For Nb2RuWO8 (Cmm2), the biaxial strain in the (001) plane is sought at which the volume per atom equals 12.07 Å³ to within 0.01 Å³. The calculations use PET-OMat-S in UPET. Calculations are possible at -1, 0, +1 and +2 % and at no other settings.

The search begins at 0 %, with a result of 11.87 Å³.

The value obtained is too low. Physically, stretching a crystal usually gives it more volume. The search accordingly proceeds to +2 %, with a result of 12.06 Å³.

This is within the tolerance, and the search ends here.